The question is at which pressure the change in volume per atom of GaIn5Sb6 (P3m1) reaches -11.039 %, within 0.500 %, and r2SCAN calculations in VASP are used to find it. Runs are only possible at 2, 4, 6 and 8 GPa, so the answer has to come from one of those settings.

At 6 GPa, the first result is -10.078 %.
The value is above the target. With only one run there is no way to know which direction helps, so a second calculation at 4 GPa follows and yields -7.295 %.
The last step went the wrong way, so the next run is on the other side, at 8 GPa, giving -12.464 %.
The search ends without a match. Between 6 GPa and 8 GPa, two adjacent settings, the result passes through -11.039 %, but neither falls within the tolerance. The nearer of the two is 6 GPa, giving -10.078 %, and a linear estimate places the target near 6.8 GPa.

Putting the runs together in the order they were made gives the following table.

| pressure (GPa) | change in volume (%) |
|---|---|
| 6 | -10.078 |
| 4 | -7.295 |
| 8 | -12.464 |